Among 9 crystals of space group Pm that contain germanium, I looked for a density of states near the Fermi level of 0.240 states/eV per atom to within 0.006 states/eV per atom, calculating one candidate at a time with revTPSS in VASP 6.6.1. Before these calculations, I had relaxed the crystal structures with r2SCAN.

The mean atomic mass is already known for all candidates, as listed here:

\begin{tabular}{lr}
\hline
candidate & mean atomic mass (u) \\
\hline
Ni4SiGe3 & 60.09 \\
ZrTa3Si3Ge & 98.87 \\
Ni3PtSi3Ge & 66.01 \\
ZrTi3Si3Ge & 48.96 \\
NiPt3Si3Ge & 100.10 \\
NiIr3Si3Ge & 99.03 \\
Pt4Si3Ge & 117.15 \\
CoPt3Si3Ge & 100.13 \\
NiRu3Si3Ge & 64.85 \\
\hline
\end{tabular}

To pick the next candidate, I leaned on a pattern seen in earlier results for crystals of space group Pm that contain germanium: where the mean atomic mass is higher, the density of states near the Fermi level is mostly lower.

I began with Ni4SiGe3 and got 0.279 states/eV per atom. The value is too high, so the next candidate has a higher mean atomic mass: Ni3PtSi3Ge, at 66.01 u, giving 0.294 states/eV per atom. The rule of thumb failed for Ni3PtSi3Ge, whose result moved away from the target. So the mean atomic mass is only part of the picture, and I continued. Since the value is too high, I chose ZrTa3Si3Ge, with a mean atomic mass of 98.87 u, which is higher. The result is 0.531 states/eV per atom. The result for ZrTa3Si3Ge moved away from the target, against the rule of thumb, so the mean atomic mass is not all that counts. I carried on with the search. Since the value is too high, I chose Pt4Si3Ge, with a mean atomic mass of 117.15 u, which is higher. The result is 0.237 states/eV per atom. This crystal fits the target of 0.240 states/eV per atom, and I stopped there after four runs.